## Target formation energy search in crystals that contain tungsten

Which of 14 crystals that contain tungsten has a formation energy of −0.286 eV/atom, within 0.050 eV/atom? The formation energy is calculated with WC in Quantum ESPRESSO 7.5, one candidate at a time.

Known values of mean atomic mass for the candidates are as follows.

```
candidate         mean atomic mass (u)
AlFe2W (Heusler)                 80.63
WN (wurtzite)                    98.92
WMoSiC (P3m1)                    79.97
WAs (wurtzite)                  129.38
WC (wurtzite)                    97.93
WSi2 (P6_222)                    80.00
NbWSiC (P3m1)                    79.21
Na2WO4 (spinel)                  41.97
WMoSi3Ge (Amm2)                  72.78
ZrWN (P4/nmm)                    96.36
ZrWSi (P3m1)                    101.05
TaWCN (P-6m2)                    97.70
WSi2 (P6/mmm)                    80.00
VW2N3 (R32)                      76.77
```

For crystals that contain tungsten, a higher mean atomic mass has mostly gone with a higher formation energy in earlier results. The choice is guided by that. With WN as the starting point, the result is −0.214 eV/atom. That is too high, so a crystal with a lower mean atomic mass is next: ZrWN, whose mean atomic mass is 96.36 u. It gives −0.284 eV/atom. This crystal is the one sought, matching −0.286 eV/atom. The search ends after two runs.